This memo tracks a search on SrSn2As2 (R-3m). The biaxial strain in the (0001) plane is varied until the in-plane stress is 1.484 GPa within 0.200 GPa. All runs use PBEsol in VASP. Results can be obtained only for -1.6, -0.8, +0.8 and +1.6 %.

We begin at -0.8 % and get -0.857 GPa. It is known that more stretching needs more tensile stress. The value is too low, so +1.6 % is the next setting. It gives 1.590 GPa.

The target was 1.484 GPa. This result is within the tolerance, so the search stops. For reference, interpolation puts exactly 1.484 GPa at about +1.496 %.